## Which pressure gives Ag3SI (Pm-3m) the width of the top valence band we want?

Calculations with PBEsol, run in the unnamed code, are used here to find the pressure that brings the width of the top valence band of Ag3SI (Pm-3m) to 1.78 eV within 0.01 eV. Runs are possible at -2, -1, 0, 0.3, 0.7, 1.5, 3, 5, 7.5 and 10 GPa, and at no other settings.

A first calculation is made at 0 GPa. It returns 1.74 eV. With the value too low and no direction yet known, the next calculation goes to 5 GPa. It returns 1.98 eV. The last two points, joined by a straight line, suggest about 0.83 GPa. Taking the nearest setting, 0.7 GPa, the result is 1.78 eV. That meets the target within the tolerance, so no further runs are needed.